**A chosen Young's modulus sought among crystals that contain tungsten**

For 12 crystals that contain tungsten, the aim was to find one with a Young's modulus of 261 GPa, within 9 GPa. The Young's modulus was obtained one candidate at a time, with PET-OMAD-S in UPET. For each candidate the formation energy was known beforehand from earlier calculations, as shown in the following table.

| candidate | formation energy (eV/atom) |
|---|---|
| W2MoSi6 (Immm) | -0.4960 |
| V3WSi2 (Fmm2) | -0.4437 |
| Hf2NbWGe8 (Pmmm) | -0.3031 |
| TaAl2W5 (P-4m2) | -0.0624 |
| TiTaW2 (Pmmm) | -0.0158 |
| HfW3Si4 (Pmm2) | -0.2037 |
| WSiC2 (Pm) | 0.3198 |
| VW (CsCl type) | -0.0856 |
| V4W3 (I4/mmm) | -0.0609 |
| W3MoSi5Ge3 (P4mm) | -0.3230 |
| WMo3 (Fm-3m) | -0.0029 |
| WMoAs2P2 (Cm) | -0.3306 |

The candidates were chosen with the help of earlier results for crystals that contain tungsten, in which a higher formation energy mostly goes together with a lower Young's modulus. For VW, the first candidate, the Young's modulus came out as 169 GPa. Too low a result was obtained, and the next candidate, WMoAs2P2, was picked for its lower formation energy of -0.3306 eV/atom. Its result is 254 GPa. This lies within the tolerance, and the search was stopped after two runs, with this crystal as the result.